## Finding a crystal with a target density among crystals that contain oxygen

Among 13 crystals that contain oxygen, which has a density of 5.033 g/cm³, within 0.080 g/cm³? To find out, we calculated the density of one candidate at a time with CHGNet 0.3.0 in the chgnet package. Before the search, the mean atomic mass of each candidate was already available. It is listed below.

| candidate | structure | mean atomic mass (u) |
|---|---|---|
| VGaO4 | Cmmm | 30.8 |
| Sc2NiSnO6 | P-6m2 | 36.3 |
| Ba2PbO4 | I4/mmm | 78.0 |
| Mg2CdO3 | Cm | 34.8 |
| MgCd2HgO4 | R3m | 64.2 |
| MnCuO2 | P-1 | 37.6 |
| Ba2ZrTiO6 | Fm-3m | 51.0 |
| ZrHfNbMoO8 | P2 | 48.9 |
| TaNbVMoO8 | Cmm2 | 45.7 |
| La2Ti2O7 | Fd-3m | 44.1 |
| NbWO5 | I4mm | 51.0 |
| Sr3ZrTi2O9 | P4/mmm | 39.6 |
| BaTiO3 | Amm2 | 46.6 |

In earlier results for crystals that contain oxygen, the mean atomic mass and the density mostly rise together, so that a higher mean atomic mass goes with a higher density. We use this to pick candidates.

For the first candidate, MgCd2HgO4, the calculation yields a density of 6.550 g/cm³.

Too high a value calls for a lower mean atomic mass. The next candidate is Sr3ZrTi2O9, at 39.6 u, and it gives 4.993 g/cm³.

This crystal is the one we were looking for, and the search ends here.